The question is which of 10 crystals that contain germanium has an estimated Vickers hardness within 0.1 GPa of 7.4 GPa. PET-OMAD-S calculations in UPET 0.3.1 are done for one candidate at a time.

Earlier calculations provide the bulk modulus for all candidates, as listed below.

```
candidate  structure  bulk modulus (GPa)
GeSn        wurtzite               47.44
SiGe5          I-4m2               68.53
Ge9Sn4C3        P3m1               73.42
Ge3Sn3N8         P-6               81.04
Si2Ge           P3m1               80.47
SiGe        wurtzite               76.95
SiGe9             Cm               66.69
Si9GeSnC          Cm               88.01
Ge3Sn3N8          R3              127.90
Si7Ge           Amm2               85.02
```

The choice was guided by earlier results for crystals that contain germanium, in which a higher bulk modulus mostly comes with a higher estimated Vickers hardness.

The first candidate is Ge3Sn3N8 (R3), with an estimated Vickers hardness of 7.8 GPa. The result is too high, so a crystal with a lower bulk modulus is chosen next: Si9GeSnC, with 88.01 GPa. It gives 7.3 GPa. Since the result agrees with 7.4 GPa, this crystal is the one that was looked for.